The question is at which biaxial strain in the (111) plane the volume per atom of PtMo3 (Pm-3n) reaches 15.74 Å³, to within 0.02 Å³. Calculations with UPET at the PET-MAD-S 1.6 level are used to answer it. Calculations are, however, available only at -1, 0, +1 and +2 %, so the answer must be drawn from these settings alone.

Starting at -1 %, one obtains 15.38 Å³. It is known that stretching a crystal usually gives it more volume. As the result obtained so far is too low, the search moves accordingly to +1 %, where the value is 15.62 Å³. Taking the last two results to lie on a straight line gives an estimate of about +2.0 %, and the run is made at the nearest available setting, +2 %. It gives 15.74 Å³. With the target met to within the tolerance, nothing further is required.